## Tuning the density of YSc4GaN6 (Cmmm) by biaxial strain in the (010) plane

This entry seeks the biaxial strain in the (010) plane at which YSc4GaN6 (Cmmm) has a density of 5.13 g/cm³. A deviation of 0.01 g/cm³ is accepted. The runs use PBEsol in the unnamed code. The permitted settings are -1.6, -0.8, 0, +0.8 and +1.6 %. Runs at other settings are not possible.

Run one is at 0 %. It gives 5.08 g/cm³. The value so far is too low. It is known that stretching a crystal usually lowers its density. The next setting is chosen on the side this points to. That setting is -0.8 %. It gives 5.13 g/cm³. The tolerance is met. The search is complete after two runs.